### Control of the longitudinal speed of sound of Al8In2Sb5P5 (Cm) by share of Sb replaced by As

The target is a longitudinal speed of sound of 6.107 km/s ± 0.040 km/s for Al8In2Sb5P5 (Cm). The required share of Sb replaced by As is found from MACE-MPA-0 runs in MACE. Calculations are available only at 20, 60, 80 and 100 %.

We begin at 60 % and obtain 5.626 km/s. The result lies below the target. To find the direction, we calculate at 20 % and obtain 5.295 km/s.

The step went the wrong way, so 80 %, on the other side, follows. It gives 5.888 km/s. Moving further in the same direction, to 100 %, yields 6.096 km/s. This is within tolerance of the target, and no further runs are needed.